**Which of the nitrogen interstitials meets the defect formation energy requirement**

Among 12 nitrogen interstitials, we look for one whose defect formation energy equals 1.7 eV within 0.2 eV. SevenNet calculates the defect formation energy at the SevenNet-0 level for one candidate at a time. Earlier calculations give the maximum shift of a host atom of each candidate, as listed below.

| candidate | crystal structure | defect | max. shift of a host atom (Å) |
|---|---|---|---|
| Nb15In | Pm-3m | N interstitial, cell of 33 atoms | 0.4 |
| LiBC5 | Amm2 | N interstitial, cell of 29 atoms | 0.5 |
| NbN | NiAs type | N interstitial, cell of 37 atoms | 0.6 |
| TaNbP4 | Cm | N interstitial, cell of 37 atoms | 0.1 |
| Al2Cu | P-3m1 | N interstitial, cell of 28 atoms | 0.1 |
| Zr3HfTi2N6 | Cm | N interstitial, cell of 37 atoms | 0.6 |
| WMo2C3 | P-6m2 | N interstitial, cell of 25 atoms | 0.5 |
| Si5GeN8 | Pm | N interstitial, cell of 43 atoms | 0.6 |
| CoSi2 | fluorite | N interstitial, cell of 25 atoms | 0.3 |
| Co | fcc | N interstitial, cell of 28 atoms | 0.1 |
| FePt3 | P4/mmm | N interstitial, cell of 33 atoms | 0.2 |
| Hf2SnC | P6_3/mmc | N interstitial, cell of 33 atoms | 0.4 |

Earlier results for nitrogen interstitials show that a larger maximum shift of a host atom mostly goes with a higher defect formation energy. This guides the choice of the next candidate. The first candidate is the N interstitial in Si5GeN8, with a defect formation energy of 4.3 eV. To bring the value down, we pick a crystal with a smaller maximum shift of a host atom, the N interstitial in CoSi2 at 0.3 Å. It gives 1.4 eV. Below target. Next comes the N interstitial in Hf2SnC, with a larger maximum shift of a host atom (0.4 Å), and the result is -0.2 eV. The value for the N interstitial in Hf2SnC goes the wrong way despite its maximum shift of a host atom. The rule of thumb has limits, and the search carries on. To raise the value, we pick a crystal with a larger maximum shift of a host atom, the N interstitial in LiBC5 at 0.5 Å. It gives 1.7 eV. This crystal satisfies the target of 1.7 eV within the tolerance, and the search closes after four runs.